The task is to find the pressure at which Ga8SeS7 (P3m1) has a lattice parameter c of 30.63 Å, to within 0.05 Å. Calculations with PBE+D3(BJ), performed in VASP 6.6.1, provide the answer. Runs are available at 0, 0.5, 1 and 2 GPa and at no other settings.

At 1 GPa, the calculation yields 30.42 Å. The value obtained so far is too low. Since pressure usually shortens the lattice parameters, the next run uses 0.5 GPa, which gives 30.65 Å.

With this value the target of 30.63 Å is met within the tolerance, and the search is finished. By interpolation, the setting giving exactly 30.63 Å is about 0.543 GPa.